## Searching crystals that contain tin for a target Debye temperature

Among 10 crystals that contain tin, which reaches a Debye temperature of 475.0 K to within 10.0 K? Calculations with VASP 6.6.1 at the PBEsol level, one crystal at a time, decide it.

Earlier calculations give the mean nearest-neighbour distance of each candidate:

```
candidate             mean nearest-neighbour distance (Å)
Sr2HfSnO6 (C2/m)                                   2.1479
HfSiGeSnO8 (I-4m2)                                 1.7615
Si3GeSn2 (Imm2)                                    2.4704
SiGe2SnO8 (Pm)                                     1.8661
Sn2SeS3 (R-3m)                                     2.5975
Cu2ZnSnSe4 (I-42m)                                 2.4204
Y3SnC (Pm-3m)                                      2.6164
In2Sn (antifluorite)                               3.0774
LiCo2Sn (Heusler)                                  2.5345
SiSnC2O8 (Imm2)                                    1.4299
```

Following earlier results for crystals that contain tin, in which a larger mean nearest-neighbour distance mostly came with a lower Debye temperature, the choice is made accordingly.

First up is In2Sn: 120.2 K. Below the target, hence Sr2HfSnO6 next, whose mean nearest-neighbour distance of 2.1479 Å is smaller. Result: 474.3 K. The target, 475.0 K, is met within tolerance, so the search ends with this crystal after two runs.